Calculations with LAK in VASP 6.6.1 are used to find which of 10 crystals of three elements has an effective hole mass of 0.671 mₑ to within 0.030 mₑ, treating one candidate at a time. The crystal structures had been relaxed with r2SCAN+rVV10 beforehand. Earlier calculations provide the band gap for every candidate. These values are given in the following table.

| candidate | structure | band gap (eV) |
|---|---|---|
| GeSb2Se4 | R3m | 0.31 |
| PbBi2Te4 | R-3m | 0.97 |
| GeSeS | P6_3mc | 0.41 |
| ScB2N3 | Fmm2 | 1.37 |
| WMoTe4 | P-6m2 | 0.94 |
| HfPdS4 | P2/m | 0.55 |
| AlB2N3 | Fmm2 | 3.61 |
| InB2N3 | Fmm2 | 2.68 |
| GeSb2S4 | R3m | 0.42 |
| SnHCl2 | P2_1/c | 3.93 |

For crystals of three elements, the effective hole mass is mostly larger where the band gap is larger, according to earlier results. This relation informs the selection. The search starts with GeSb2S4, for which the calculation gives 0.613 mₑ. The result lies below the target. Moving to a larger band gap, the next candidate is HfPdS4 (0.55 eV), which gives 0.651 mₑ. The result matches the target of 0.671 mₑ within the tolerance, so this crystal is the one sought, found after two runs.